For TaN (rock salt), the Fermi velocity depends on pressure. Which value gives 10.26 ×10⁵ m/s, within 0.01 ×10⁵ m/s? r2SCAN calculations in the unnamed code decide. The choice of settings is fixed. Calculations can be done at 0, 2.5, 5 and 7.5 GPa, and at no other values.

At 0 GPa, the first run gives 10.17 ×10⁵ m/s. Because the first run sat at the end of the range and came out too low, only one side can be searched. 2.5 GPa is tried next. It yields 10.24 ×10⁵ m/s. Still short of the target. Going further, to 7.5 GPa, gives 10.38 ×10⁵ m/s. Between 2.5 GPa and 7.5 GPa the target is crossed. So the next run is at 5 GPa. It gives 10.31 ×10⁵ m/s. Between 2.5 GPa and 5 GPa lies the target, 10.26 ×10⁵ m/s. These two settings are neighbours. Yet neither result is within the tolerance. The nearer one is 2.5 GPa, giving 10.24 ×10⁵ m/s. Drawing a straight line between them, the target is reached at about 3.2 GPa.